The aim here is a minimum direct gap of 2.31 eV for Cu2SiS3 (Cmc2_1), to within 0.01 eV, by adjusting the biaxial strain in the (001) plane. Each trial is a calculation with mTASK in VASP 6.6.1. Before these calculations, each structure was relaxed with another method, HSE06. Only the following settings can be computed: -3, -2, -1 and 0 %.

The search opens at 0 %, with a result of 2.36 eV.

The first run already used a setting at one end of the available range, and its result came out too high. That leaves only settings on one side to try, so the next run uses -1 %. It gives 2.31 eV. With this, the target of 2.31 eV is met within the tolerance, and no further runs are needed.